Tuning the Fermi velocity of CuAu (P4/mmm) by pressure

Runs with r2SCAN in VASP determine at which pressure the Fermi velocity of CuAu (P4/mmm) comes to 11.718 ×10⁵ m/s, within 0.006 ×10⁵ m/s. The settings open to calculation are 0, 5, 10 and 20 GPa, and no others.

First run at 10 GPa: 11.668 ×10⁵ m/s.
Too low. With one run the direction is unknown, so a second run is made at 0 GPa: 11.735 ×10⁵ m/s.
The target lies between the results at 0 GPa and 10 GPa, so 5 GPa is next. It gives 11.717 ×10⁵ m/s.
This meets the target within the tolerance. The search ends after three runs.